Target: a density of states near the Fermi level of 0.250 states/eV per atom, within 0.040 states/eV per atom. Candidates: 14 crystals that contain niobium. Method: PBE in VASP 6.6.1, one candidate per run.

Each candidate has a mean nearest-neighbour distance from earlier calculations. These are listed below.

| candidate | structure | mean nearest-neighbour distance (Å) |
|---|---|---|
| NbSnTe2Se2 | P2/m | 2.70 |
| Ti5Nb | Pmmm | 2.88 |
| Zr2Nb2Si3Ge | Pm | 2.58 |
| TiTa2Nb2N5 | R3m | 2.18 |
| NbO2 | I4_1/amd | 2.02 |
| Ba2NbCoO6 | P4/mmm | 2.16 |
| TaNbMo2P4 | Pmm2 | 2.49 |
| NbMo2 | CdI2 type | 2.76 |
| NbV2In | Ama2 | 2.62 |
| NbMo2Ge6 | C222 | 2.66 |
| CsSrNbWO6 | F-43m | 2.19 |
| NbRh | P4/mmm | 2.80 |
| NbAg | CsCl type | 2.86 |
| TaNb2CN2 | Cm | 2.24 |

The search is guided by earlier results for crystals that contain niobium, in which a larger mean nearest-neighbour distance mostly came with a higher density of states near the Fermi level.

Run 1: TiTa2Nb2N5, with a density of states near the Fermi level of 0.462 states/eV per atom.

The result exceeds the target. Next comes NbO2, whose mean nearest-neighbour distance is smaller at 2.02 Å. Result: 0.261 states/eV per atom.

This crystal is the one sought, and the search stops after two runs.